**Screening crystals that contain molybdenum by volume per atom**

Target: volume per atom of 11.267 Å³, tolerance 0.200 Å³, among 13 crystals that contain molybdenum. Volume per atom is computed per candidate, using PET-OMat-S in UPET.

Mean atomic mass is already known for all candidates:

| candidate | structure | mean atomic mass (u) |
|---|---|---|
| WMoSb2 | P-6m2 | 130.83 |
| CoMo | R-3m | 77.44 |
| Rh9Mo | P-6m2 | 102.21 |
| CrWMo2O12 | P1 | 38.73 |
| AlCo6Mo | P4/mmm | 59.57 |
| Hf4Mo2BN | P-3m1 | 116.33 |
| NiCuMo | P3m1 | 72.73 |
| HfTi2Mo3N6 | P3m1 | 53.84 |
| Al2MoO6 | P-31m | 27.32 |
| Ti3Al8Mo | Imm2 | 37.95 |
| Ti3MoCN | Imm2 | 44.26 |
| Pt4RuMoSi6 | Pm | 95.49 |
| Ti6TaCu4Mo | I4/mmm | 68.19 |

For crystals that contain molybdenum, a higher mean atomic mass has mostly gone with a larger volume per atom in earlier results. That trend steers the selection.

Run 1, Al2MoO6: 9.547 Å³. The result is below target, so HfTi2Mo3N6, with a higher mean atomic mass of 53.84 u, is next. It gives 10.300 Å³. From a linear estimate, the target lies at a mean atomic mass of about 87.90 u. Pt4RuMoSi6 has 95.49 u and yields 14.818 Å³. A straight line through the last two results puts the target at a mean atomic mass of about 62.75 u. Closest remaining: AlCo6Mo (59.57 u), giving 11.353 Å³. This crystal meets the target within tolerance. The search stops here.